Goal: find the strain along [111] under uniaxial stress at which Si3N4 (I-43d) has a density of 3.48 g/cm³ (±0.01 g/cm³). All runs used PET-OMAD-S in UPET 0.3.1. Runs are only available at -2, -1, 0, +1 and +2 %.

A first run at 0 % gives 3.46 g/cm³. So far the result is too low. Because stretching a crystal usually lowers its density, the setting moves to -2 %, which gives 3.50 g/cm³. A linear estimate from the last two runs points to about -1.0 %, so I ran the nearest setting, -1 %: 3.48 g/cm³. Close enough to 3.48 g/cm³, so that ends the search after three runs.